A search through crystals of space group P3m1 for a specific band gap

Out of 13 crystals of space group P3m1, the goal is one with a band gap of 0.87 eV, within 0.10 eV. Candidates are calculated one after another with G0W0@PBE in VASP. The crystal structures were relaxed beforehand with PBEsol, not with the method used for these values.

The mean atomic mass of each candidate, known in advance, is listed here.

| candidate | mean atomic mass (u) |
|---|---|
| RbLiS2 | 39.1 |
| Zn2HgS3 | 71.3 |
| B3SbAs2 | 50.7 |
| AlGa3P4 | 45.0 |
| YAlO3 | 32.8 |
| AlGaBN3 | 24.9 |
| Ca2PI | 59.5 |
| Ga3As2P | 65.0 |
| BaInAs | 109.0 |
| ZnCd2Se3 | 87.9 |
| MgSiN2 | 20.1 |
| CaMg2BiAs | 74.5 |
| Ca4SbAsSe | 62.3 |

Looking at earlier results for crystals of space group P3m1, the ones with a higher mean atomic mass mostly show a smaller band gap, so the mean atomic mass serves as a guide in the choice.

Starting with RbLiS2, the result is 3.10 eV. Too high. A higher mean atomic mass should help, so ZnCd2Se3 is next, with a mean atomic mass of 87.9 u, and it gives 1.37 eV. A straight line through the last two results puts the target at a mean atomic mass of about 102.0 u. Of the remaining candidates, BaInAs comes nearest (109.0 u), and it gives 0.91 eV. So this crystal is the one, found after three runs.